Target: a longitudinal speed of sound of 5.146 km/s, within 0.100 km/s. The candidates are 15 crystals that contain oxygen. We run MACE-MPA-0 calculations in MACE, one crystal after another.

The volume per atom of every candidate is already known from earlier calculations. Here they are.

| candidate | structure | volume per atom (Å³) |
|---|---|---|
| SrHfFe2O6 | R3 | 12.29 |
| ScCuSeO | Pmm2 | 16.23 |
| ErScP2O8 | I-4m2 | 11.50 |
| Ba4Zr2SnPbO12 | I4/mmm | 15.48 |
| Mg3ZnCd2O6 | Cm | 13.65 |
| Sc3AlO6 | R3 | 11.06 |
| Sc2CdSnO6 | P-6m2 | 13.65 |
| BaSrZrRuO6 | F-43m | 13.95 |
| RbLaAu4O8 | I-4 | 15.12 |
| HfPbO3 | P4/mbm | 14.23 |
| HfSi2SnO8 | P1 | 19.33 |
| In4PIO4 | C2/m | 19.58 |
| RhIrO4 | Cmmm | 11.04 |
| Na2LaNdO4 | I-4m2 | 16.21 |
| Hf2NbIrO8 | Cmm2 | 12.31 |

In earlier results for crystals that contain oxygen, candidates whose volume per atom is larger mostly have a longitudinal speed of sound that is lower. We rely on this when choosing.

The search begins with In4PIO4, which gives 4.043 km/s. This is too low. So we pick a crystal with a smaller volume per atom: Na2LaNdO4, at 16.21 Å³. It gives 5.340 km/s. The last two results suggest, by a straight line, a volume per atom of about 16.71 Å³. Among those left, ScCuSeO is nearest with 16.23 Å³. It yields 5.164 km/s. This crystal matches the target within the tolerance. The search is done.